## Selecting among crystals of space group Fm-3m by band gap

This section follows a search through 10 crystals of space group Fm-3m for a band gap of 0.73 eV, with a tolerance of 0.08 eV, where each candidate was calculated in turn with LDA in SIESTA 5.4.2.

The following table gathers the formation energy of the candidates, taken from earlier calculations.

| candidate | formation energy (eV/atom) |
|---|---|
| Sr2TaInO6 | -3.104 |
| Nb3Ru | -0.212 |
| Ca2FeI6 | -1.173 |
| Li6NiCl8 | -1.886 |
| TiIr7 | -0.391 |
| Cu6AuPt | -0.081 |
| TiSnBr6 | -1.236 |
| BaCaLi2H6 | -0.735 |
| Sr2ZrPdO6 | -2.877 |
| Sr2CaMoO6 | -3.133 |

Since earlier results for crystals of space group Fm-3m mostly pair a higher formation energy with a smaller band gap, candidates were chosen with this in mind. Sr2CaMoO6 is taken first, and its band gap comes to 1.98 eV. The value is too high, which points to a crystal with a higher formation energy, and Li6NiCl8, whose formation energy is -1.886 eV/atom, yields 0.76 eV. That matches 0.73 eV within the tolerance, so this crystal is the one being looked for.